### Screening of crystals of space group I-4m2 that contain arsenic for a target minimum direct gap

This section searches 11 crystals of space group I-4m2 that contain arsenic for one with a minimum direct gap of 1.122 eV to within 0.040 eV, calculating the minimum direct gap of each candidate in turn with PBEsol in VASP. The mean atomic mass of each candidate is already known:

\begin{tabular}{lr}
\hline
candidate & mean atomic mass (u) \\
\hline
In5As2P3 & 82 \\
Al3SbAs2 & 59 \\
Al6GaAs7 & 54 \\
Ga3AsP2 & 58 \\
B3AsP2 & 28 \\
AlGa4As3P2 & 59 \\
AlGa2AsP2 & 51 \\
Ga5As4P & 68 \\
Y2AsPS8 & 45 \\
AlGa4SbAs4 & 73 \\
Al3AsP2 & 36 \\
\hline
\end{tabular}

The selection uses a trend seen in earlier results for crystals of space group I-4m2 that contain arsenic: a higher mean atomic mass mostly comes with a smaller minimum direct gap.

1. Starting with Ga5As4P gives 0.670 eV.
2. The result is too low. Al6GaAs7, with a lower mean atomic mass of 54 u, follows and gives 1.339 eV.
3. The result is too high. Al3SbAs2, with a higher mean atomic mass of 59 u, follows and gives 1.104 eV.

With a deviation from 1.122 eV inside the tolerance, this crystal is the one sought.